The problem is to find which of 11 crystals of two elements has a minimum direct gap of 6.03 eV, within 0.20 eV. The minimum direct gap is calculated with GLLB-SC in GPAW 26.7.0, for one candidate at a time. It should be mentioned that the crystal structures had been relaxed with PBE+D3(BJ) before these values were calculated. Each candidate's mean atomic mass is known already, and the table below lists it.

```
candidate          mean atomic mass (u)
CdCl2 (R-3m)                         61
AuBr (P4_2/ncm)                     138
SnO (Pmn2_1)                         67
SnO2 (CdI2 type)                     50
InS (P6_3/mmc)                       73
GaTe (C2/m)                          99
As2S3 (P2_1/c)                       49
TeF4 (P2_12_12_1)                    41
CuI (P3m1)                           95
SnSe2 (CdI2 type)                    92
ScI3 (P-31m)                        106
```

Among crystals of two elements, a higher mean atomic mass has mostly gone together with a smaller minimum direct gap in earlier results. We use this tendency to choose among the candidates. For InS, the first candidate, the minimum direct gap is found to be 1.66 eV. Too low a value calls for a lower mean atomic mass. The next candidate is TeF4, at 41 u, and it yields 6.09 eV. The result matches the target of 6.03 eV within the tolerance, so this is the crystal we were looking for.